The task: find which of 11 crystals of space group Pmm2 that contain lead reaches a Debye temperature of 202 K, within 10 K, calculating one candidate at a time with MACE-MPA-0 in MACE. Earlier calculations supply the following values of mean nearest-neighbour distance:

| candidate | mean nearest-neighbour distance (Å) |
|---|---|
| AlAg6Pb | 2.893 |
| ZrTiPb2O6 | 2.046 |
| BaHf2PbO6 | 2.203 |
| SiGe2Pb | 2.518 |
| SrZr2PbO6 | 2.171 |
| SrHf2PbO6 | 2.168 |
| SrSn2PbO6 | 2.172 |
| Mg2CdPb | 3.139 |
| Si2Ge3Pb2C | 2.255 |
| GeSnPb3C3 | 2.327 |
| MgPbSeS | 2.670 |

The choice is guided by earlier results for crystals of space group Pmm2 that contain lead: where the mean nearest-neighbour distance is larger, values of Debye temperature are mostly lower.

For ZrTiPb2O6, the first candidate, the Debye temperature is 247 K. This is more than the target, which points toward a larger mean nearest-neighbour distance. SrSn2PbO6, with 2.172 Å, gives 426 K. SrSn2PbO6 does not follow the rule of thumb: its result is further from the target. Other factors besides the mean nearest-neighbour distance play a part, and the search continues. Being too high, this result points to a crystal with a larger mean nearest-neighbour distance. The choice falls on AlAg6Pb (2.893 Å), which yields 166 K. A linear estimate from the last two results points to a mean nearest-neighbour distance of about 2.793 Å. The nearest remaining candidate is MgPbSeS, at 2.670 Å, which gives 198 K. The search therefore ends here with the crystal sought.